Target mean nearest-neighbour distance of MgZn2CdS4 (I-42m): determination of the biaxial strain in the (001) plane

At which biaxial strain in the (001) plane does the mean nearest-neighbour distance of MgZn2CdS4 (I-42m) reach 2.4033 Å, within 0.0010 Å? Calculations with HSE06 in VASP 6.6.1 answer this. Runs can be performed at 0, +0.75, +1.5 and +2.25 % and at no other setting.

First run: 0 %, with 2.3965 Å. The value so far is too low. Since stretching a crystal usually moves its atoms apart, the next setting is +1.5 %, which gives 2.4063 Å. A straight line through the last two runs reaches the target at about +1.04 %. The nearest available setting, +0.75 %, gives 2.4014 Å. No setting meets the tolerance. The target 2.4033 Å lies between the results for +0.75 % and +1.5 %, but neither is close enough. The nearest is +0.75 %, with 2.4014 Å. Linear interpolation reaches the target at about +1.04 %.